This search covers 10 films with (100) faces. The target ionisation energy is 6.479 eV, within 0.100 eV. Candidates are calculated one after the other with r2SCAN in VASP.

Known values of mean nearest-neighbour distance from earlier calculations are given in the table for each candidate.

```
candidate       crystal structure    film  mean nearest-neighbour distance (Å)
Al2Ga3Sb5(100)               Imm2   8.7 Å                               2.6483
Mg4HgTe5(100)                 I-4  15.3 Å                               2.7344
CO2(100)                 P4_12_12   8.1 Å                               1.3065
LaCuSO(100)                P4/nmm   5.9 Å                               2.2582
Cd2TeSe(100)               P4/nmm   4.2 Å                               2.6871
In3SbAsP(100)                Imm2   8.7 Å                               2.6214
SnO2(100)                  rutile   9.7 Å                               2.0328
InCd2CuS4(100)              I-42m  11.3 Å                               2.3886
CdSeO4(100)                Pmn2_1   9.9 Å                               1.7516
Sr2TiSnO6(100)               I4/m  11.2 Å                               2.0521
```

For films with (100) faces, earlier results link mean nearest-neighbour distance and ionisation energy. A larger mean nearest-neighbour distance mostly comes with a lower ionisation energy. The choice below follows this.

First candidate: In3SbAsP(100). Its ionisation energy comes out at 4.895 eV.

The result is too low. Next is a crystal with a smaller mean nearest-neighbour distance: LaCuSO(100), with 2.2582 Å. It gives 3.596 eV.

This step went away from the target, although the rule of thumb said otherwise. So the mean nearest-neighbour distance does not explain everything. LaCuSO(100) is set aside, and the search continues. With the value below the target, CO2(100) is chosen for its smaller mean nearest-neighbour distance of 1.3065 Å. Its result is 8.720 eV.

A linear estimate places the target near a mean nearest-neighbour distance of 1.7227 Å. The next candidate is CdSeO4(100) (1.7516 Å), the closest of those remaining, with a result of 8.257 eV.

Above the target. Next candidate: Sr2TiSnO6(100), with a larger mean nearest-neighbour distance of 2.0521 Å. Result: 6.531 eV.

It meets the target of 6.479 eV within the tolerance. The search stops after five runs.